The question here is which of 10 crystals of space group I2_12_12_1 that contain sulfur has a lattice parameter c of 11.162 Å, within 0.090 Å. The lattice parameter c is calculated for one candidate at a time with PBE in GPAW 26.7.0. For all candidates the mean atomic mass is known in advance, as the following table shows.

| candidate | mean atomic mass (u) |
|---|---|
| SiSeS | 46.4 |
| InCuTeS | 84.5 |
| GaAgSeS | 72.2 |
| ZnCdSeS | 72.2 |
| AlAgSeS | 61.5 |
| GaAuSeS | 94.4 |
| GaCuSeS | 61.1 |
| SiTeS | 62.6 |
| InAgSeS | 83.4 |
| LiGaSeS | 46.9 |

Earlier results for crystals of space group I2_12_12_1 that contain sulfur indicate that a higher mean atomic mass mostly goes with a larger lattice parameter c, and the workflow uses this to choose among the candidates.

For LiGaSeS, the first crystal calculated, the lattice parameter c is 10.731 Å. Since the result lies below the target, a crystal with a higher mean atomic mass is taken next: GaCuSeS, at 61.1 u, which gives 11.007 Å. This is too low, so the next candidate should have a higher mean atomic mass. The choice is SiTeS, whose mean atomic mass is 62.6 u, and it gives 9.482 Å. The result for SiTeS moved away from the target, against the rule of thumb, which shows that mean atomic mass is not all that matters. The search continues. With the last result too low, GaAuSeS is chosen next for its higher mean atomic mass of 94.4 u. Its calculation gives 11.214 Å. This crystal is therefore the one the search was looking for, and the search ends after four runs.